To find the pressure at which Ba2ZrTiO6 (Fm-3m) has a volume per atom of 13.40 Å³ (within 0.04 Å³), I ran a series of PBE calculations with VASP. The choice is restricted to 0, 2.5, 5, 7.5 and 10 GPa, since those are the only settings at which runs can be made.

At 0 GPa, the first result is 13.99 Å³. At this point the result is too high. We know that pressure lowers the volume per atom, so the search moves to 5 GPa, and that run gives 13.58 Å³.

A linear estimate from the last two results points to roughly 7.2 GPa. Running at 7.5 GPa, the nearest setting to that, gives 13.40 Å³. That is within the tolerance of the target, so the search stops here.